We look for the biaxial strain in the (001) plane that brings the density of Cd2Hg3Te3Se2 (Imm2) to 7.183 g/cm³ within 0.010 g/cm³, calculating with PBEsol in VASP 6.6.1. Calculations are available only at the following settings: -3, -1.5, 0, +1.5 and +3 %.

A first calculation at 0 % returns 7.080 g/cm³. The present result is too low, and stretching a crystal usually lowers its density. This points to -3 % as the next setting. There the value comes out at 7.215 g/cm³. Since the results at -3 % and 0 % bracket the target, -1.5 % is chosen in between and yields 7.144 g/cm³. No available setting meets the target. The neighbouring settings -3 % and -1.5 % give results on either side of 7.183 g/cm³, yet both fall outside the tolerance. Of the two, -3 % comes closest at 7.215 g/cm³, and linear interpolation places the target at about -2.3 %.